Among 11 crystals of space group I-42m, a crystal with a basal-plane lattice thermal conductivity at 300 K of 15.06 W/(m K) (tolerance 1.00 W/(m K)) is sought. Candidates are calculated one after the other with PET-OMat-S+D3(BJ) using UPET 0.3.1. The following table gives the mean atomic mass, already known, for every candidate.

```
candidate   mean atomic mass (u)
Al3InP4                     40.0
MgCu2GeTe4                  91.8
Al4Sb2AsP                   57.2
ZnCu2GeTe4                  96.9
NiSi3P4                     33.4
TlAgHg2Te4                 153.0
CdCu2GeTe4                 102.8
Al3InSb4                    85.4
Al3InAs4                    61.9
Cu2HgGeTe4                 113.8
AlAgHg2Te4                 130.8
```

In earlier results for crystals of space group I-42m, the mean atomic mass and the basal-plane lattice thermal conductivity at 300 K mostly change in opposite directions: a higher mean atomic mass is accompanied by a lower basal-plane lattice thermal conductivity at 300 K. The choice of candidates follows this trend.

1. Starting with ZnCu2GeTe4, the result is 8.39 W/(m K).
2. Since the result is too low, a lower mean atomic mass is required. The candidate Al3InSb4 (85.4 u) gives 15.38 W/(m K).

This is the crystal that was sought, and the search ends after two runs.